Searching crystals that contain tin for a chosen volume per atom

The task: find, among 15 crystals that contain tin, a crystal whose volume per atom comes within 0.6 Å³ of 20.9 Å³. VASP 6.6.1 computes one candidate after the other with PBE.

The following table gives the known mean atomic mass of each candidate.

\begin{tabular}{lr}
\hline
candidate & mean atomic mass (u) \\
\hline
AgSn2SeI3 (P4mm) & 115 \\
AlSn4 (Pm-3m) & 100 \\
SnBi3O (Pm-3m) & 152 \\
SnF3 (P6/mmm) & 44 \\
RbAg2SnSe4 (I-42m) & 92 \\
Sn2As2Te (I4/mmm) & 103 \\
Sn2Sb (Pnnm) & 120 \\
Ge9Sn5C6 (P1) & 66 \\
Sn2S (antifluorite) & 90 \\
Sn2H3Br (P-3m1) & 53 \\
SnH (P4/nmm) & 60 \\
Ge5Sn (Pmmm) & 80 \\
IrSn (NiAs type) & 155 \\
Zn2SnO (P-6m2) & 66 \\
NbSnSe4 (Imma) & 88 \\
\hline
\end{tabular}

Earlier data on crystals that contain tin suggest that the mean atomic mass and the volume per atom rise together: a higher mean atomic mass mostly comes with a larger volume per atom. The choice of candidates follows this.

First up is NbSnSe4, yielding 27.3 Å³. To bring the value down, we try Sn2H3Br, with a mean atomic mass of 53 u, which is lower. It returns 17.1 Å³. Since the value lies below the target, we choose Zn2SnO for its higher mean atomic mass, 66 u. Its result is 21.2 Å³. This is the crystal the search is after, found after three runs.